I wanted the pressure at which YPtSb (half-Heusler) has a change in volume per atom of -1.382 %, to within 0.070 %. To find it, I ran PET-OMAD-S in UPET. The only settings available for runs are 0.5, 1, 1.5 and 2 GPa.

I began with 1 GPa and got -0.955 %. Since the result is too high and I could not yet tell which way to move, I tried 0.5 GPa: -0.480 %. From a linear estimate over the last two runs, the target should be near 1.45 GPa. The nearest setting I can use is 1.5 GPa: -1.417 %. This meets the target of -1.382 % within the tolerance, and I stopped after three runs.